The biaxial strain in the (10-10) plane is sought at which BeO (wurtzite) has a minimum optical phonon frequency of 314 cm⁻¹, to within 1 cm⁻¹. The minimum optical phonon frequency is calculated with PBEsol using ABINIT. Runs can be performed at 0, +0.8, +1.6 and +2.4 %, and at no other setting.

Run 1 is made at 0 % and gives 328 cm⁻¹. The first run used the extreme setting at one end of the available range, and its value was already too high. Only settings on one side of it could therefore bring the value down, and the next run used +1.6 %, which gave 318 cm⁻¹.

The linear estimate from the last two runs is about +2.24 %. The run is made at +2.4 %, the nearest available setting, and gives 315 cm⁻¹. This meets the target within the tolerance. In total, three runs were needed.